Which biaxial strain in the (001) plane gives K2BrCl (P4/mmm) an effective hole mass of 1.45 mₑ, to within 0.01 mₑ? Runs with PBEsol in the unnamed plane-wave code settle the question. You can run the calculation only at -1, 0, +1 and +2 %.

Run one uses 0 % and returns 1.35 mₑ. The result falls short of the target. A second run at +2 % shows the direction and gives 1.44 mₑ. This lies within the tolerance, so the search stops.